# Search over pressure for a target lattice parameter a in AlAu2 (I4/mmm)

The target is a lattice parameter a of 3.22 Å for AlAu2 (I4/mmm), within 0.01 Å. To find the pressure that gives it, runs with SevenNet-0 in SevenNet 0.13.0 were made. At present, runs can be set up at 0, 4, 8, 12 and 16 GPa only.

Starting at 0 GPa, the calculation yields 3.37 Å. It is known that pressure usually shortens the lattice parameters. As the current value is too high, the next setting is 8 GPa, and it gives 3.28 Å. Drawing a straight line through the last two results puts the target near 13.3 GPa, so the next run is at 12 GPa. It gives 3.25 Å. According to a straight line through the last two runs, about 16.0 GPa should meet the target. The run at 16 GPa, the closest setting, gives 3.22 Å. The target is reached at 16 GPa, with 3.22 Å.